### Finding the strain along [1-100] under uniaxial stress that gives Ba4Ta2O9 (P6_3/m) a chosen transverse strain

The task is to find the strain along [1-100] under uniaxial stress at which the transverse strain of Ba4Ta2O9 (P6_3/m) reaches 0.83 %, within 0.08 %. Calculations with PBEsol in the unnamed plane-wave code answer it. Only -2.4, -1.2, +1.2 and +2.4 % can be used. Other settings are not available for runs.

A first calculation at −1.2 % gives 0.42 %.

So far the result is too low. Since a crystal that is stretched in one direction usually shrinks across it, the search moves to −2.4 %. That run gives 0.83 %. This lies within the tolerance. The search took two runs.